Search over the biaxial strain in the (001) plane for ThTc2Si2 (I4/mmm), target density of states near the Fermi level 0.966 states/eV per atom, tolerance 0.008 states/eV per atom. Method WC+SOC, program FLEUR. All structures had been relaxed with r2SCAN prior to the calculations. Available settings for the runs: -1.6, -0.8, 0, +0.8 and +1.6 %. No other values can be run.

At -0.8 % the first run gives 0.949 states/eV per atom. Too low. One run does not show which way to go, so a second run at 0 %: 0.901 states/eV per atom. That step went the wrong way. At -1.6 % the result is 0.968 states/eV per atom. That meets the target 0.966 states/eV per atom within tolerance. Search stopped after three runs. Interpolation between runs puts exactly 0.966 states/eV per atom at about -1.516 %.

For reference, the full sequence of runs is tabulated below.

| strain (%) | DOS within 0.2 eV of the Fermi level (states/eV per atom) |
|---|---|
| -0.8 | 0.949 |
| 0 | 0.901 |
| -1.6 | 0.968 |